### Among crystals that contain caesium, a crystal with the right band gap

This search aims to find which of 10 crystals that contain caesium reaches a band gap of 2.79 eV, to within 0.20 eV. The calculations use r2SCAN in VASP, one crystal after another. For every candidate, the formation energy is known from previous calculations, as the following table shows.

| candidate | structure | formation energy (eV/atom) |
|---|---|---|
| CsInMoS4 | F-43m | -0.58 |
| CsNa2ScF6 | I4/m | -3.34 |
| CsKGeH6O6 | R3 | -1.42 |
| CsLuCdSe3 | Cmcm | -1.55 |
| CsSb | P2_1/c | -0.61 |
| CsRbO | half-Heusler | -1.07 |
| CsBrO3 | R3m | -0.76 |
| Cs4Sn3S3 | Fmm2 | -0.73 |
| Cs4GeSnCl12 | R-3m | -1.72 |
| CsCaBr3 | P6_3/mmc | -2.34 |

In earlier calculations on crystals that contain caesium, a higher formation energy has mostly been accompanied by a smaller band gap, which gives the search a sensible direction.

The first candidate is CsNa2ScF6, and its band gap comes out at 5.76 eV. The value lies above the target. A higher formation energy is needed, and CsCaBr3, with -2.34 eV/atom, gives 4.81 eV. Since the value is above the target, the search moves to a crystal with a higher formation energy, namely CsLuCdSe3 (-1.55 eV/atom), which gives 2.67 eV. The result sits close enough to the target to settle the matter, and the search ends with this crystal after three runs.